## Which of the crystals of space group R-3 has the wanted minimum direct gap?

We looked for a crystal among 10 crystals of space group R-3 whose minimum direct gap is 3.828 eV, with a tolerance of 0.200 eV. Each candidate was calculated in turn with PBEsol in CP2K 2026.2. Before these calculations, the crystal structures had been relaxed with PBE. We already have the mean atomic mass for all candidates. It is given in the following table.

| candidate | mean atomic mass (u) |
|---|---|
| In2S3 | 65 |
| La2HfPbO6 | 76 |
| Li6TeO6 | 20 |
| Hf8O13 | 78 |
| Li8HfO6 | 22 |
| La2AlGaO6 | 47 |
| Li2TaNbO6 | 38 |
| Li2NbBiO6 | 41 |
| Li8SnO6 | 18 |
| Cr2S3 | 40 |

Our choice was guided by earlier results for crystals of space group R-3, where those with a higher mean atomic mass mostly have a smaller minimum direct gap. For Li6TeO6, our first candidate, we get a minimum direct gap of 3.169 eV. That falls short of the target. Moving to a lower mean atomic mass, we tried Li8SnO6 at 18 u, which gives 3.712 eV. So this is the crystal we were looking for.